This search determines which of 9 crystals that contain sodium reaches a band gap of 2.48 eV within 0.10 eV. The band gap is obtained with PBE+D3 in VASP 6.6.1, for one candidate per run. Prior to these calculations, all structures were relaxed with PBE. Each candidate is listed with its mean atomic mass, which does not need to be calculated.

| candidate | structure | mean atomic mass (u) |
|---|---|---|
| Na3Li5Se4 | P-43m | 35.0 |
| Na4AgCl5 | Immm | 37.7 |
| NaS2 | I-42d | 29.0 |
| NaTl | Cmmm | 113.7 |
| Na3Ag2Cl5 | C2/m | 46.2 |
| Na4SiO4 | P-1 | 20.4 |
| KNa2AuO2 | Pnnm | 52.3 |
| NaTl | I4_1/amd | 113.7 |
| NaLiSe | half-Heusler | 36.3 |

For crystals that contain sodium, earlier results indicate that mean atomic mass and band gap mostly move in opposite directions: a higher mean atomic mass goes with a smaller band gap. This relation is used to select candidates. The search begins with NaTl (I4_1/amd), which gives 0.00 eV. The value is too low. Na4AgCl5, with its lower mean atomic mass of 37.7 u, is calculated next and yields 2.68 eV. The two most recent results, on a straight line, reach the target at a mean atomic mass of approximately 43.4 u. Calculated next: Na3Ag2Cl5 (46.2 u), with 2.49 eV. The search is complete: the crystal sought has been identified after three runs.